**Crystals of space group R-3m that contain selenium screened by density**

Here we search 12 crystals of space group R-3m that contain selenium for a density of 6.955 g/cm³. The tolerance is 0.200 g/cm³. We calculate one candidate after the other with PBE in CP2K. The mean atomic mass is already known for every candidate. Here it is:

| candidate | mean atomic mass (u) |
|---|---|
| Pb7Se3S4 | 129.68 |
| AgAu3Se2 | 142.79 |
| Zn2SeS | 60.45 |
| MgPb3Se4 | 120.22 |
| Rh3Pb2Se2 | 125.87 |
| NaYSe2 | 67.46 |
| Pb2TeSe | 155.24 |
| Y4Se3 | 84.65 |
| MgZnSe2 | 61.91 |
| Li3AgSe2 | 47.77 |
| Na2Li2SeO | 25.81 |
| HfVSe4 | 90.89 |

Among crystals of space group R-3m that contain selenium, a higher mean atomic mass mostly goes with a higher density, according to earlier results. That helps us pick the next candidate.

The first candidate is NaYSe2. Its density comes out as 4.272 g/cm³.

We are below the target. So we look for a higher mean atomic mass. MgPb3Se4, at 120.22 u, gives 7.102 g/cm³.

It meets the target within the tolerance. We have found our crystal.